**How the share of In replaced by Ga is chosen to give In8Se5S3 (single layer) a wanted film height**

For In8Se5S3 (single layer), a film height of 5.017 Å is wanted, with a tolerance of 0.040 Å. The share of In replaced by Ga is changed from run to run, and the film height is calculated each time with PBE in GPAW. Calculations can be run only at the following settings: 0, 25, 50, 87.5 and 100 %.

A value of 5.139 Å is found in the first run, which is made at 87.5 %. Here the result lies too high. To find out which way to go, a second run is needed, and it is made at 25 %. A value of 5.405 Å is obtained.

The result is further from the target than before, which shows that the wrong direction was chosen. A run at 100 %, on the other side, gives 4.939 Å. For the target of 5.017 Å, the two neighbouring settings 87.5 % and 100 % bracket the value, but each misses it by more than the tolerance. The closest result is therefore taken: 4.939 Å, obtained with 100 %. A linear estimate places the target at about 95 %.

A complete list of the runs, in the order in which they were made, is given below.

```
share replaced (%)  height (Å)
87.5                     5.139
25                       5.405
100                      4.939
```